This search covers 11 crystals of space group P3m1. The target is a minimum optical phonon frequency of 180 cm⁻¹, within 5 cm⁻¹, and each candidate gets its own PBE+D3(BJ) run in GPAW 26.7.0. For each candidate, the bulk modulus is known from earlier calculations:

| candidate | bulk modulus (GPa) |
|---|---|
| Be2AsI | 39 |
| GaInS2 | 33 |
| Al3AsP2 | 83 |
| TiAsCl | 36 |
| SiSeS | 45 |
| Be2SbI | 29 |
| TiPBr | 37 |
| Be2PI | 42 |
| LaInTe3 | 31 |
| Al2SeS | 32 |
| HfPI | 33 |

Among crystals of space group P3m1, bulk modulus and minimum optical phonon frequency mostly rise together: a higher bulk modulus tends to mean a higher minimum optical phonon frequency. This guides our choice.

The first candidate is LaInTe3. Its minimum optical phonon frequency comes out as 24 cm⁻¹. Since the result is too low, the next candidate has a higher bulk modulus: SiSeS, at 45 GPa, giving 179 cm⁻¹. This is the crystal we wanted. We stop here.